At what strain along [100] under uniaxial stress does the transverse strain of AlGa2BAs4 (Pm) come to 0.4 %, within 0.1 %? This is answered by calculations with PBE, carried out in VASP. Calculations exist at -1.5, -0.75, +0.75 and +1.5 %. Settings in between were not run.

At +0.75 %, the first calculation gives -0.2 %.
Because a crystal that is stretched in one direction usually shrinks across it, a value that is too low tells us which side to search next. The next setting is -0.75 %, with a result of 0.2 %.
A linear estimate from the last two runs gives about -1.50 %. The next run is therefore at -1.5 %, the nearest available setting, and the result is 0.5 %.
The result is within the tolerance, so the search stops here.